## The pressure that gives Ge (Ia-3) a chosen density

The task is to find the pressure that brings the density of Ge (Ia-3) to 6.001 g/cm³, within 0.020 g/cm³. Each run uses PBEsol in GPAW. Only the settings 0, 1, 2, 3 and 4 GPa are available for this search.

A first run at 1 GPa returns 5.835 g/cm³.

The value so far is too low. Since pressure raises the density, the search moves to 3 GPa, which gives 5.995 g/cm³. With this result inside the tolerance, the search concludes after two runs.